### Setting the biaxial strain in the (0001) plane for a given minimum direct gap of GaSe (P6_3/mmc)

The question is at which biaxial strain in the (0001) plane the minimum direct gap of GaSe (P6_3/mmc) reaches 0.449 eV, within 0.030 eV. It is answered by PBE+D3(BJ) calculations in CP2K 2026.2. No settings other than 0, +0.8, +1.6 and +2.4 % are accessible for the runs.

The search is started at +0.8 %, where 0.659 eV results. The value is too high. Since the direction is not yet known, +1.6 % is tried next, and 0.443 eV is obtained. With this, the target of 0.449 eV is met within the tolerance, and the search is ended.